Screening crystals that contain fluorine for a desired minimum direct gap

The question considered here is which of 14 crystals that contain fluorine reaches a minimum direct gap of 4.39 eV to within 0.20 eV. Calculations in GPAW with HSE06@PBE address it, candidate by candidate. The crystal structures used in these calculations had previously been relaxed with PBE. Each candidate is listed below together with its mean atomic mass, which is already known.

```
candidate    structure  mean atomic mass (u)
CsBiF6             R-3                 56.98
LuYSe2F2          R-3m                 76.64
Cs2GaTlI3F3        R3m                 97.76
Cs3RbF4           Cmmm                 70.02
CdPbF4            R-3m                 65.93
PtPbF6            R-3m                 64.53
SrMgF4          Cmc2_1                 31.32
SnF2          fluorite                 52.24
HfSn3F10          Pmmm                 51.76
KYF4              R-3m                 34.00
Cs2BrF          P4/mmm                 91.18
Li2NbOF5          P3_1                 24.20
TaO2F           P4/mmm                 57.99
BeF2            P6_222                 15.67
```

The choice of candidates draws on earlier results for crystals that contain fluorine, which indicate that a higher mean atomic mass mostly goes together with a smaller minimum direct gap.

The first candidate is CsBiF6, with a minimum direct gap of 5.07 eV.

This value is too high, so a crystal with a higher mean atomic mass is considered next: PtPbF6, whose mean atomic mass is 64.53 u. It gives 4.11 eV.

Since the result falls short of the target, the next candidate is chosen with a lower mean atomic mass. This is TaO2F, with a mean atomic mass of 57.99 u, and its calculation yields 4.34 eV.

The deviation from the target lies within the tolerance. This crystal is accordingly the one sought, found after three runs.